In this example we ask at which pressure the maximum atomic spin moment of TaCrTe4 (P-6m2) reaches 0.978 μB, within 0.400 μB. We answer the question with calculations using LDA in GPAW. The crystal structures used here had previously been relaxed with rev-vdW-DF2. In the present case, a calculation can be run at 0, 1, 2 and 4 GPa only.

At 0 GPa, the calculated value is 2.134 μB. Since the first run sat at the edge of the available settings and its value was too high, the remaining settings all lie on one side. Of these, 1 GPa is tried next and gives 2.055 μB. The last step went in the right direction but not far enough, so we go further, to 2 GPa. This gives 1.910 μB. The direction was correct, but the target has not yet been reached. Continuing to 4 GPa, we obtain 0.000 μB. At this stage we have tried the neighbouring settings 2 GPa and 4 GPa. The target of 0.978 μB lies between their results, but neither falls within the tolerance, so the search stops here. The nearest result belongs to 2 GPa and equals 1.910 μB. A linear estimate places the target at roughly 3.0 GPa.

The table below lists all the runs described above, in the order in which they were carried out.

| pressure (GPa) | max. spin moment of an atom (μB) |
|---|---|
| 0 | 2.134 |
| 1 | 2.055 |
| 2 | 1.910 |
| 4 | 0.000 |